At which biaxial strain in the (110) plane does the density of BN (zinc blende) come to 3.587 g/cm³, within 0.010 g/cm³? This is determined by calculations with PBEsol in GPAW. The search is confined to -3, -2, -1 and 0 %, since runs are possible at these settings only.

At 0 %, the first calculation yields 3.520 g/cm³. Status: the value is too low. It is known that stretching a crystal usually lowers its density. Setting −1 % lies on the side this indicates, and its result is 3.583 g/cm³. This agrees with the target within tolerance, which ends the search.